The task is to find a crystal with a formation energy of -1.6226 eV/atom among 14 crystals that contain cadmium. A result within 0.0600 eV/atom counts. We run r2SCAN in VASP, one candidate at a time. Each candidate's mean nearest-neighbour distance is known from earlier calculations. The table lists them.

| candidate | structure | mean nearest-neighbour distance (Å) |
|---|---|---|
| GaCdS2Cl | P2/m | 2.47 |
| CdAg | Fd-3m | 2.91 |
| Cd5TeSe3S | Imm2 | 2.65 |
| Cd3PtTeSe3 | P4/mmm | 2.81 |
| Cd8Te7Se | Pmm2 | 2.79 |
| Mg3Zn2Cd4Se9 | Cm | 2.53 |
| GaInCd4Ag2Se8 | Amm2 | 2.56 |
| Zn2CdSnTe2Se2 | Cmm2 | 2.62 |
| CdCuSiGeO6 | R3 | 1.87 |
| MgCdHg8Se10 | P3m1 | 2.66 |
| CdSnO3 | Pnma | 2.11 |
| Mg3Cd3Te5Se | P3m1 | 2.76 |
| Zn3Cd3Te4SeS | Pm | 2.58 |
| Mg3ZnCd4O8 | P1 | 2.02 |

Among crystals that contain cadmium, a larger mean nearest-neighbour distance mostly goes with a higher formation energy. This guides our choice.

We start with CdAg. The result is -0.0228 eV/atom. Since the value exceeds the target, the next candidate should have a smaller mean nearest-neighbour distance. This is Mg3ZnCd4O8, at 2.02 Å, which yields -1.8714 eV/atom. Fit a straight line to the last two points. The target falls at a mean nearest-neighbour distance of roughly 2.14 Å. We pick CdSnO3 (2.11 Å), the nearest one left. We get -1.6582 eV/atom. We have found the crystal we were looking for. The search is over.